The search is for a crystal among 9 crystals that contain oxygen whose mean nearest-neighbour distance is 2.216 Å within 0.010 Å. Calculations with HSE03+SOC in the unnamed plane-wave code are done for one candidate at a time.

The known values of mean atomic mass for all candidates are given in the following table.

\begin{tabular}{lrr}
\hline
candidate & structure & mean atomic mass (u) \\
\hline
Y2SeO2 & I4/mmm & 57.8 \\
YBi3Se2O4 & Amm2 & 93.8 \\
BaScO3 & cubic perovskite & 46.1 \\
Y3BiSe2O4 & Amm2 & 69.8 \\
BaTaO3 & cubic perovskite & 73.3 \\
BaNbO3 & cubic perovskite & 55.6 \\
YBiSeO2 & Cmcm & 81.8 \\
Bi2SeO2 & I4/mmm & 105.8 \\
BeCu3O4 & P-43m & 33.0 \\
\hline
\end{tabular}

Earlier results for crystals that contain oxygen indicate that those with a higher mean atomic mass mostly have a larger mean nearest-neighbour distance, and the choice was guided by this.

YBiSeO2 was calculated first and gives 2.461 Å. Too high a value is obtained, so the search moves to a lower mean atomic mass. BaNbO3, at 55.6 u, gives 2.210 Å. This crystal meets the tolerance and is the one that was looked for.